# Setting the mean nearest-neighbour distance of W2MoO9 (Cmmm) by strain along [010] under uniaxial stress

This search determines the strain along [010] under uniaxial stress that brings the mean nearest-neighbour distance of W2MoO9 (Cmmm) to 1.908 Å (tolerance 0.001 Å). Each run is a PBE calculation in VASP 6.6.1. Runs are available only at -1.5, -0.75, 0, +0.75 and +1.5 %.

Run 1 at +1.5 %: 1.919 Å.

The last result is too high. Given that stretching a crystal usually moves its atoms apart, the search continues with +0.75 %. The result there is 1.917 Å.

The change was in the right direction but too small. Going further, to 0 %, gives 1.915 Å.

The last step went the right way but not far enough, so the next run is at -1.5 %. It gives 1.908 Å.

This is within the tolerance, and the search ends.